# CaMnBiAs (I4/mmm): volume per atom against biaxial strain in the (001) plane

Task: find the biaxial strain in the (001) plane at which the volume per atom of CaMnBiAs (I4/mmm) reaches 25.4 Å³, within 0.1 Å³. Calculations with PBE in the unnamed code. Runs are available only at 0, +1.5, +3 and +4.5 %.

Initial setting 0 %, result 24.4 Å³. +3 % was chosen next because stretching a crystal usually gives it more volume and the value so far is too low. It gives 25.4 Å³. That meets the tolerance. No further runs needed.